To find the pressure that brings the change in volume per atom of Re (hcp) to −1.04 % (within 0.07 %), a series of EAM calculations was run in LAMMPS. Only the following settings can be checked: 2, 4, 6 and 8 GPa.

A first calculation at 8 GPa returns −2.01 %. The first run used the setting at one end of the range, and its value came out too low. Only settings on one side remain, so 4 GPa is next. It gives −1.03 %. The result meets the target (−1.04 %) within tolerance. Search complete. An exact value of −1.04 % would correspond to roughly 4.04 GPa, interpolated between runs.